## Finding the biaxial strain in the (0001) plane that gives AlGaCu2O4 (P-3m1) a chosen volume per atom

This section searches for the biaxial strain in the (0001) plane that gives AlGaCu2O4 (P-3m1) a volume per atom of 10.047 Å³, within 0.020 Å³, using LDA in CP2K 2026.2. Only the settings -0.8, 0, +0.8 and +1.6 % can be used for runs.

We start at +0.8 % and obtain 10.306 Å³.

The current value is too high. Since stretching a crystal usually gives it more volume, the next setting has to lie on the side that corrects this, which is 0 %. It gives 10.175 Å³.

Drawing a straight line through the last two results, we expect the target near -0.78 %. We run the closest available setting, -0.8 %, and get 10.042 Å³.

The result is within the tolerance, which ends the search.